Search over strain along [010] under uniaxial stress for the target density of TiNiPt2Si4 (Pm)

The task is to determine the strain along [010] under uniaxial stress that brings the density of TiNiPt2Si4 (Pm) to 8.523 g/cm³ within 0.005 g/cm³. All runs use PBE in VASP. The accessible settings are limited to -2, -1, 0, +1 and +2 %.

The first run, at 0 %, gives 8.546 g/cm³.
Value so far: too high. Known behaviour: stretching a crystal usually lowers its density. Next setting: +1 %, result 8.521 g/cm³.
This is within tolerance of the target, and the search ends.